## Finding the strain along [100] under uniaxial stress that gives FeRu (P4/mmm) the maximum zone-centre phonon frequency without LO shift we want

Which strain along [100] under uniaxial stress gives FeRu (P4/mmm) a maximum zone-centre phonon frequency without LO shift of 303.6 cm⁻¹, to within 0.7 cm⁻¹? We find out by calculating with SevenNet-l3i5 in SevenNet. The settings we can actually compute are -1, -0.5, 0, +0.5 and +1 %, and that is the full list.

Our first try is at +0.5 %, and it comes out at 299.6 cm⁻¹. We need a higher value but can't tell the direction from one run, so we check 0 %. It gives 303.1 cm⁻¹. That is within the tolerance, so we stop here after two runs.